In this example, the question is which of 15 sheets that contain tungsten has a density of states near the Fermi level of 0.20 states/eV per atom, within 0.01 states/eV per atom. We calculate the density of states near the Fermi level for one candidate at a time, using PBE+D3(BJ) in GPAW 26.7.0.

Since the mean nearest-neighbour distance of each candidate was calculated earlier, we can list it right away:

| candidate | form | mean nearest-neighbour distance (Å) |
|---|---|---|
| TaWSe4 | single layer | 2.5556 |
| ReW2S6 | 2 layers | 2.4023 |
| WAsBr | 2 layers | 2.5948 |
| TaW3S8 | 2 layers | 2.4122 |
| WTe2 | single layer | 2.7425 |
| ReWS4 | 2 layers | 2.3907 |
| W2Te3Se | 3 layers | 2.6774 |
| W3MoTe7S | 2 layers | 2.6783 |
| NbWSe3S | 2 layers | 2.4909 |
| WS2 | 2 layers | 2.4092 |
| W2Mo2Te7S | 2 layers | 2.6552 |
| WMoAs2I2 | 2 layers | 2.6420 |
| NbWMo2S8 | 2 layers | 2.4070 |
| W4Te7Se | single layer | 2.7163 |
| Ta2WS6 | single layer | 2.4335 |

Since earlier results for sheets that contain tungsten show that a larger mean nearest-neighbour distance mostly comes with a lower density of states near the Fermi level, the mean nearest-neighbour distance gives us a hint about where to look.

1. First on the list is WTe2, which gives a density of states near the Fermi level of 0.17 states/eV per atom.
2. That falls short, so the next candidate is W4Te7Se, with a smaller mean nearest-neighbour distance of 2.7163 Å. Its result is 0.20 states/eV per atom.

That value is close enough to the target of 0.20 states/eV per atom, and this crystal is the one the search was after. It took two runs.